To find the share of Sn replaced by Si that brings the density of ZnSnP2 (I-42d) to 4.03 g/cm³ (tolerance 0.06 g/cm³), we ran a series of HSE06 calculations in VASP 6.6.1. Within this study, runs can be made at 0, 25, 50, 75 and 100 % and at no other setting.

At 25 %, the initial calculation yields 4.26 g/cm³.

The value exceeds the target, and with a single run the direction is unknown. At 50 %, a second calculation gives 4.00 g/cm³. No further settings were tried, as this value falls within the tolerance. The search thus required two runs.